To find the pressure for which the lattice parameter a of AlGaSbAs (R3m) equals 4.1969 Å within 0.0030 Å, we run a series of PBE calculations in GPAW. Runs are only possible at the following settings: 0, 1, 2 and 3 GPa.

We start at 0 GPa, which gives 4.2230 Å. So far the value is too high. Since pressure usually shortens the lattice parameters, the next run moves to the side that this points to, with 2 GPa, and gives 4.1761 Å. A linear estimate from the last two results puts the target near 1.1 GPa. We therefore run at 1 GPa, the closest available setting, and obtain 4.1986 Å. This meets the tolerance, and the search ends here, having taken three runs in total.